The aim is to find the biaxial strain in the (0001) plane giving BeGeS3 (R3m) a band gap of 0.48 eV, accurate to 0.01 eV. Each run is a PBEsol calculation in Quantum ESPRESSO. For the structures, we used geometries relaxed with PBE+D3(BJ). The set of possible runs is fixed: -2.4, -1.6, -0.8 and 0 %.

We start at 0 %, which gives 0.61 eV. The first run used the setting at one end of the range, and its value came out too high. That leaves only the settings on one side, so -0.8 % is tried next. It gives 0.57 eV.

A straight line through the last two runs reaches the target at about -2.60 %. The nearest available setting is -2.4 %, which gives 0.49 eV. That is within the tolerance, and the search is complete.